Searching films that contain manganese for a target surface energy

I ask which of 12 films that contain manganese has a surface energy of 1.93 J/m², within 0.06 J/m², and calculate the surface energy one candidate at a time with PBEsol in VASP 6.6.1. From earlier calculations, I have the following values of mean nearest-neighbour distance for the candidates.

| candidate | crystal structure | film | mean nearest-neighbour distance (Å) |
|---|---|---|---|
| PrMnCoSi2(100) | I-4m2 | 4.0 Å | 2.36 |
| Mn3AuPd2(010) | Cmmm | 18.1 Å | 2.68 |
| TiMnSi2(100) | Pmn2_1 | 5.6 Å | 2.38 |
| MnCoAs(100) | Pmm2 | 8.8 Å | 2.34 |
| MnGaFeBi(100) | Pmn2_1 | 4.1 Å | 2.53 |
| MnCoNiPd(110) | Pmm2 | 6.3 Å | 2.44 |
| MnSi(001) | P2_13 | 8.9 Å | 2.31 |
| MnRh(110) | CsCl type | 4.2 Å | 2.54 |
| MnPdTe2(11-20) | P-3m1 | 8.3 Å | 2.66 |
| MnAl2Co(110) | P4/mmm | 7.9 Å | 2.44 |
| MnCrTe2(11-20) | P-3m1 | 6.1 Å | 2.66 |
| MnNi2Sn(110) | Heusler | 8.4 Å | 2.50 |

Earlier results for films that contain manganese show that those with a larger mean nearest-neighbour distance mostly have a lower surface energy. I use this trend to guide the choice of the next candidate.

For the first candidate, MnPdTe2(11-20), the calculation gives 0.54 J/m².

Since the value is too low, the next candidate should have a smaller mean nearest-neighbour distance. I take TiMnSi2(100) (2.38 Å), which yields 2.07 J/m².

With the result above the target, I move to MnCoNiPd(110), whose mean nearest-neighbour distance of 2.44 Å is larger. The calculation gives 1.95 J/m².

The value agrees with 1.93 J/m² within the tolerance, so this crystal is the answer to the search.